Using r2SCAN+D3(BJ) in GPAW 26.7.0, the pressure is varied until the lattice parameter a of ZrCl4 (P2/c) lies within 0.020 Å of 6.043 Å. Only the settings 0, 1.5, 3 and 6 GPa were available for the runs.

With the setting at 0 GPa, the first result is 6.292 Å.

With the value too high, the choice of the next setting follows from the fact that pressure usually shortens the lattice parameters. It is 1.5 GPa, with a result of 6.113 Å.

Since the value moved toward the target without reaching it, the setting is pushed on to 6 GPa. The result is 5.853 Å.

Linear estimation from the last two runs gives about 2.7 GPa. At 3 GPa, the closest setting available, the result is 6.002 Å.

None of the settings meets the tolerance. The results for 1.5 GPa and 3 GPa, which are neighbours, lie on either side of 6.043 Å. Closest is 3 GPa with 6.002 Å, and linear interpolation between the two places the target near 2.4 GPa.